Setting the minimum optical phonon frequency of PbTiO3 (P4mm) by adjusting the strain along [110] under uniaxial stress

Target: a minimum optical phonon frequency of 95.65 cm⁻¹ for PbTiO3 (P4mm), within 1.00 cm⁻¹. The strain along [110] under uniaxial stress is varied in PBEsol runs with VASP 6.6.1. Runs are possible only at -1.6, -0.8, 0, +0.8 and +1.6 %.

Starting at -0.8 % gives 93.24 cm⁻¹. That is too low, and one run does not show which way to go, so a second run follows at -1.6 %: 96.10 cm⁻¹. The target, 95.65 cm⁻¹, is reached within tolerance, so the search ends here after two runs.